The task: find the biaxial strain in the (010) plane that gives ZnSiO3 (Imm2) a strain normal to the plane of 1.3 %, within 0.1 %. We use PBEsol in VASP. The available runs use -2, -1, +1 and +2 %, and nothing lies in between.

A first run at -1 % returns 0.7 %. So far the value is too low. We know that a crystal that is stretched in a plane usually gets thinner across it. This points to -2 % as the next setting, and it yields 1.3 %. This lies within the tolerance, so the search stops after two runs.